Screening crystals of space group P-3m1 that contain chlorine for a chosen minimum direct gap

The question is which of 14 crystals of space group P-3m1 that contain chlorine has a minimum direct gap of 4.46 eV, within 0.10 eV. The minimum direct gap is calculated for one candidate at a time with PBEsol in VASP.

The candidates and their volumes per atom, as obtained in earlier calculations, are as follows:

| candidate | volume per atom (Å³) |
|---|---|
| Ca2NCl | 18.7 |
| Li5AgCl6 | 16.9 |
| Rb2CuAsCl6 | 25.4 |
| Cs2ScAuCl6 | 28.5 |
| Li2CuCl3 | 16.1 |
| Na3BrCl2 | 23.2 |
| Cs2NaCl3 | 33.9 |
| Li6NCl3 | 13.9 |
| K2AgCl3 | 26.2 |
| K2NaCl3 | 27.4 |
| Rb3BrCl2 | 36.6 |
| Cs2ScAgCl6 | 28.6 |
| Sc3C2Cl | 14.6 |
| Na2CuCl3 | 19.5 |

Earlier results for crystals of space group P-3m1 that contain chlorine show that those with a larger volume per atom mostly have a larger minimum direct gap, which helps guide the choice of the next candidate. Sc3C2Cl was calculated first and gives a minimum direct gap of 0.38 eV. As the result lies below the target, the search continues with Rb3BrCl2, where the volume per atom is larger at 36.6 Å³, and obtains 4.43 eV. This crystal fits the requirement, so no further candidates need to be checked.